# Screening crystals that contain oxygen by density

Using PBE in VASP 6.6.1, we calculate the density of 11 crystals that contain oxygen one at a time until one comes to 5.4 g/cm³, within 0.2 g/cm³.

For every candidate we already know the mean atomic mass, given in the following table.

| candidate | structure | mean atomic mass (u) |
|---|---|---|
| ZrHfTi2O8 | C2/m | 41.12 |
| BaNbSbO6 | P312 | 49.78 |
| La2YAl3O9 | P-3m1 | 39.44 |
| La3YO6 | R-3 | 60.16 |
| KTiSeO | Pmm2 | 45.48 |
| CdPbO2 | P4/mmm | 87.90 |
| WSi3O8 | C2 | 33.01 |
| ZnCuPb2O6 | R3 | 63.93 |
| TeSe3O12 | P-1 | 34.78 |
| Si2SnO6 | C2/c | 30.10 |
| La2SnPbO6 | R-3 | 69.97 |

For crystals that contain oxygen, earlier results suggest that the density is mostly higher where the mean atomic mass is higher. We let this guide the search.

The first candidate is ZrHfTi2O8, and its density comes out as 5.8 g/cm³.

That is too high, so next comes a crystal with a lower mean atomic mass: La2YAl3O9, whose mean atomic mass is 39.44 u. It gives 6.1 g/cm³.

The rule of thumb fails for La2YAl3O9, whose result lies further from the target. So the mean atomic mass is not all that counts. We continue. To bring the result down, we choose WSi3O8, whose mean atomic mass is lower at 33.01 u. The calculation gives 3.3 g/cm³.

A linear estimate from the last two results places the target near a mean atomic mass of 37.83 u. The closest remaining candidate is TeSe3O12, at 34.78 u, which gives 5.3 g/cm³.

With this result inside the tolerance, the search has found its crystal after four runs.